The maximum zone-centre phonon frequency without LO shift of Al2O3 (R-3c) is to be brought to 882 cm⁻¹, within 2 cm⁻¹, by choosing the strain along [0001] under uniaxial stress. Rigid-ion Morse calculations in LAMMPS are used. Runs can be made at 0, +1.5, +3 and +4.5 % only.

A first calculation at 0 % yields 926 cm⁻¹. A result that is too high at an extreme setting leaves settings on one side only. The search therefore continued with +1.5 %. This run gave 911 cm⁻¹. By a linear estimate, the target lies at about +4.4 %. The run is made at +4.5 %, the nearest possible setting. It yields 881 cm⁻¹. The value is within the tolerance of the target, so the search stopped.